### Determination of the biaxial strain in the (001) plane at which YScGaAu (P-43m) attains a specified in-plane stress

At what biaxial strain in the (001) plane does the in-plane stress of YScGaAu (P-43m) reach -1.14 GPa, within 0.10 GPa? Calculations with PET-OMAD-S in UPET are used to answer this. Calculations are available at the following settings only: -1.6, -0.8, +0.8 and +1.6 %.

The first calculation, at -0.8 %, yields -0.57 GPa.

The value so far is too high. Since more stretching needs more tensile stress, the next setting is -1.6 %, which gives -1.11 GPa.

The result meets the target within the tolerance, and the search stops here, after two runs.